The question for MgZnO2 (P3m1) is which thickness of a film with (11-20) faces puts its electron affinity at 3.673 eV, allowing 0.010 eV either way. We find out with PBE calculations in VASP. Only the settings 4.9, 6.6, 8.2 and 9.9 Å were available for the calculations.

The first run, at 6.6 Å, gives 3.615 eV. The result falls short of the target, and one run gives no direction, so the next run is at 8.2 Å. It gives 3.670 eV. The result is within the tolerance, so the search is complete after two runs in total.